# Matching a set density within crystals of space group P-3m1

Using PBE in the unnamed code, the density is calculated candidate by candidate until one of the 13 crystals of space group P-3m1 comes within 0.50 g/cm³ of 5.86 g/cm³.

Already available for all candidates is the mean atomic mass, given in this table.

| candidate | mean atomic mass (u) |
|---|---|
| TaN | 97.48 |
| NiPt5 | 172.35 |
| Cr2AlC | 35.75 |
| Cd2As3 | 89.92 |
| Cu3Sn2 | 85.61 |
| Ta3TeH2 | 112.08 |
| Ti3Sb2Se3 | 78.00 |
| FePt2 | 148.67 |
| Ge2Sb2Se | 93.55 |
| Pt3Br2 | 149.01 |
| W2I3 | 149.68 |
| Hg2Se | 160.05 |
| Zr2HfSi2 | 83.42 |

For crystals of space group P-3m1, earlier results suggest that the density is mostly higher where the mean atomic mass is higher. Candidates are chosen with this in mind. For FePt2, the first candidate, the result is 16.99 g/cm³. Too high. The search turns to Cr2AlC, whose mean atomic mass of 35.75 u is lower, and finds 5.28 g/cm³. Too low. The search turns to Ti3Sb2Se3, whose mean atomic mass of 78.00 u is higher, and finds 5.59 g/cm³. That makes it the crystal sought, and the search stops after three runs.